### The volume per atom of Zr10AlSnPb6 (P-31m) as a function of strain along [11-20] under uniaxial stress

For Zr10AlSnPb6 (P-31m), we seek the strain along [11-20] under uniaxial stress at which the volume per atom comes to 23.10 Å³ within 0.01 Å³, using MACE-MPA-0 calculations in MACE. Calculations are available only at 0, +0.75, +1.5 and +2.25 %, so the answer must be chosen from these settings.

A first calculation at 0 % yields 22.95 Å³.

The value so far is too low. Since stretching a crystal usually gives it more volume, the next run uses +1.5 %, which gives 23.10 Å³.

This meets the target of 23.10 Å³ within the tolerance, and no further runs are needed.